At which share of Hg replaced by Mg does the lattice parameter a of CdHg3SeS3 (Amm2) reach 4.2317 Å, within 0.0070 Å? Calculations with MS2 in VASP are used to find out. The accessible settings are limited to 0, 33.3, 66.7 and 100 %.

A first calculation at 33.3 % yields 4.1851 Å. The result lies below the target. To learn which way to move, a second run is made at 100 %. It gives 4.0799 Å. By a linear estimate from the two most recent runs, the target lies at about 4 %. At 0 %, the nearest available setting, the result is 4.2271 Å. The search ends here, after three runs. The result is within the tolerance.